We seek the biaxial strain in the (001) plane for which the in-plane stress of CuAg2Sn (P2_1/m) equals 0.5 GPa within 0.1 GPa. The calculations are done with PBE using VASP. Only the settings -2.4, -1.2, +1.2 and +2.4 % were available for the runs.

At -1.2 %, the calculation yields -0.7 GPa.

The value obtained so far is too low. Since more stretching needs more tensile stress, the search moves to +2.4 %. This run gives 1.5 GPa.

The last two runs suggest, on a straight line, a setting of about +0.8 %. The closest available choice is +1.2 %, which gives 0.5 GPa.

This is close enough to the target value of 0.5 GPa. The search therefore ends.